The aim is to find the pressure at which the minimum direct gap of Ba3ZrSn2O9 (P4/mmm) reaches 2.02 eV, within 0.02 eV. Calculations with PBEsol in VASP 6.6.1 are used to answer this. Runs can be performed at 0, 2, 4, 6 and 8 GPa, and at no settings in between.

At 0 GPa, the first calculation gives a value of 1.77 eV.

The opening run sat at one end of the available settings, and the value it produced was too low. The remaining candidates all lie on one side, so 4 GPa comes next. Its result is 2.01 eV. Since this falls within the tolerance, the search is finished.